### Share of Li replaced by Cu required for a target maximum gap near the Fermi level in LiNbO3 (R3c)

The question was at which share of Li replaced by Cu the maximum gap near the Fermi level of LiNbO3 (R3c) reached 3.582 eV, within 0.006 eV. It was answered with evGW0@PBEsol calculations in VASP. Structural relaxation had been done beforehand with HSE06. Runs were available for 0, 7.14, 12.5 and 25 %, and only for these.

The run at 25 % came first and yielded 3.137 eV. Next came 7.14 %, which gave 3.596 eV. It was chosen because the first run, made at an extreme setting, had given a value that was too low, leaving settings on one side only. Since the results at 7.14 % and 25 % bracketed the target, the next run was at 12.5 %, which lies between them. The result was 3.582 eV. This lay close enough to 3.582 eV, and the search was ended after three runs.